# Crystals that contain zinc: locating a crystal by its band gap

Question: which of 9 crystals that contain zinc has a band gap of 1.73 eV, within 0.10 eV? Band gap was calculated one candidate at a time with PBE+D3(BJ) in GPAW 26.7.0. Before these calculations, all crystal structures were relaxed with PBEsol. The mean atomic mass of each candidate is already known:

| candidate | structure | mean atomic mass (u) |
|---|---|---|
| ZnHgSe2 | P3m1 | 106.0 |
| Mg2Zn3CdSe6 | P3m1 | 69.2 |
| ZnGa2O4 | spinel | 38.4 |
| MgZnCd2O4 | P3m1 | 47.3 |
| Zn2GaCuS4 | I-42m | 49.0 |
| ZnSiP2 | I-42d | 38.9 |
| MgZnGe2O6 | R3 | 33.1 |
| ZnCdO2 | Pmmm | 52.4 |
| Zn5Cd3 | Pmm2 | 83.0 |

Among crystals that contain zinc, a higher mean atomic mass has mostly gone with a smaller band gap in earlier results, so the search uses that. The first run, for ZnCdO2, gives 0.00 eV. Too low. Moving to a lower mean atomic mass, I ran MgZnGe2O6 (mean atomic mass 33.1 u) and got 3.02 eV. From a straight-line estimate the target should lie at a mean atomic mass of about 41.3 u. Next is ZnSiP2 (38.9 u), giving 1.33 eV. A linear estimate through the last two runs gives about 37.5 u in mean atomic mass. The closest candidate not yet run is ZnGa2O4, at 38.4 u. It gives 2.59 eV. Nothing found. Going by the data collected and the rule the search follows, the window for mean atomic mass is 38.4 u to 38.9 u, and no remaining candidate sits inside it. The nearest value came from ZnSiP2: 1.33 eV.